### Effect of biaxial strain in the (001) plane on the density of CoAgAu2 (Pmm2)

The target is a density of 14.00 g/cm³ for CoAgAu2 (Pmm2), within 0.01 g/cm³. To find the biaxial strain in the (001) plane that gives it, runs with MACE-MPA-0 in MACE were made. Only the following settings are available for the runs: 0, +0.5, +1 and +1.5 %.

The search begins at 0 %, which gives 14.08 g/cm³. So far the value is too high. Since stretching a crystal usually lowers its density, the next setting lies on the side that corrects this, and +0.5 % gives 14.04 g/cm³. Drawing a straight line through the last two results puts the target near +1.00 %, so the next run is at +1 %. It gives 14.00 g/cm³. That is close enough to 14.00 g/cm³, so the search stops after three runs.

For reference, the complete set of runs is tabulated here in chronological order.

```
strain (%),density (g/cm³)
0,14.08
0.5,14.04
1,14.00
```